**Search among crystals with the bcc structure for a chosen elastic constant C12**

This entry searches 11 crystals with the bcc structure for an elastic constant C12 of 88.88 GPa, within 5.00 GPa. Each candidate is calculated in turn with PET-MAD-S 1.6 in UPET 0.3.1. Earlier calculations give the mean nearest-neighbour distance of each candidate. They are listed below.

```
candidate  mean nearest-neighbour distance (Å)
Li                                       3.028
W                                        2.746
Na                                       3.656
Mg                                       3.080
Ta                                       2.866
Nb                                       2.871
Sr                                       4.168
Cs                                       5.345
In                                       3.250
K                                        4.609
Au                                       2.850
```

The choice is guided by earlier results for crystals with the bcc structure. In these, a larger mean nearest-neighbour distance mostly comes with a lower elastic constant C12.

Starting with Au gives 124.75 GPa. Above the target. The search turns to In, whose mean nearest-neighbour distance is 3.250 Å, a larger value. Its result is 37.74 GPa. The last two points, joined by a straight line, reach the target near a mean nearest-neighbour distance of 3.015 Å. Li is the nearest candidate left (3.028 Å). It gives 11.06 GPa. Li did not behave as the rule of thumb expects. Its result went further from the target. So the mean nearest-neighbour distance alone does not decide. To raise the value, the next candidate is Ta, with a smaller mean nearest-neighbour distance of 2.866 Å. Its result is 121.12 GPa. A linear estimate from the last two results gives a mean nearest-neighbour distance of about 2.913 Å. The closest remaining candidate is Nb, at 2.871 Å. The result is 88.74 GPa. This crystal is the match. The search took five runs.